Which of 10 crystals of space group Cmcm has a band gap of 0.665 eV, within 0.100 eV? We calculate the band gap with PBEsol in GPAW, one candidate at a time.

The following table collects the formation energy of the candidates, as obtained in earlier calculations.

| candidate | formation energy (eV/atom) |
|---|---|
| Li4GeO4 | -1.995 |
| Y2TlCuS4 | -1.509 |
| YMn2GeC | -0.470 |
| Ag2AuCl3 | -0.284 |
| LaRe2SiC | -0.421 |
| SrLuCuS3 | -1.734 |
| InI | -0.592 |
| Na2CuP | -0.354 |
| NaMgVO4 | -2.442 |
| VGa | -0.159 |

Earlier results for crystals of space group Cmcm show that those with a higher formation energy mostly have a smaller band gap, and we use this to guide the choice.

SrLuCuS3 is the first candidate. Its result is 1.152 eV. Since the result is above the target, the next candidate should have a higher formation energy. We choose Y2TlCuS4 (-1.509 eV/atom), which gives 0.719 eV. This crystal therefore meets the target of 0.665 eV, and the search is complete.